This search aims to find which of 12 crystals that contain bismuth reaches a density of 6.11 g/cm³, to within 0.20 g/cm³. The calculations use PBE in the unnamed code, one crystal after another.

What is known beforehand is the mean atomic mass of each crystal, listed in the table below.

| candidate | structure | mean atomic mass (u) |
|---|---|---|
| Bi2Te5 | P-3m1 | 151 |
| BiTe3 | R3m | 148 |
| ZrBiS3 | R-3c | 79 |
| Sn2Bi2Te | P6mm | 157 |
| AuBi | C2/m | 203 |
| Zn5BiO | P3m1 | 79 |
| BiO5 | P-43m | 48 |
| BiS4 | P4/mmm | 67 |
| Bi3S | Fm-3m | 165 |
| BiP | zinc blende | 120 |
| BiH4 | P6/mmm | 43 |
| Ge2BiO2 | P6mm | 77 |

Past results for crystals that contain bismuth suggest that a higher mean atomic mass mostly comes with a higher density. The search leans on that tendency when picking candidates.

For ZrBiS3, the first crystal tried, the result is 5.73 g/cm³. That is too low, so the next candidate should have a higher mean atomic mass: BiP, with 120 u. It gives 5.80 g/cm³. The result falls short, which calls for a crystal with a higher mean atomic mass. The choice falls on BiTe3, at 148 u, and the calculation gives 7.34 g/cm³. After three runs, the search ends without a match. Judging by the results gathered so far and the rule that steered the search, the crystal we are looking for should have its mean atomic mass somewhere between 120 u and 148 u, yet none of the candidates still untried falls in that window. The nearest result came from BiP, at 5.80 g/cm³.